At which strain along [001] under uniaxial stress does the phonon-limited electron mobility at 300 K along the stress of BP (zinc blende) come to 2376 cm²/(V s), within 6 cm²/(V s)? This is determined here with PBEsol calculations carried out in Quantum ESPRESSO. For the mobility, the bands were fitted to HSE06 in VASP, and the electron–phonon couplings come from a GGA in Quantum ESPRESSO. Only the settings 0, +0.8, +1.6 and +2.4 % are available for the runs.

As a starting point, a run at +0.8 % yields 2300 cm²/(V s). Because the result is too low and a single run cannot reveal the direction to take, a further calculation follows at +2.4 %. It gives 2374 cm²/(V s). This is within the tolerance, and the search ends here after two runs.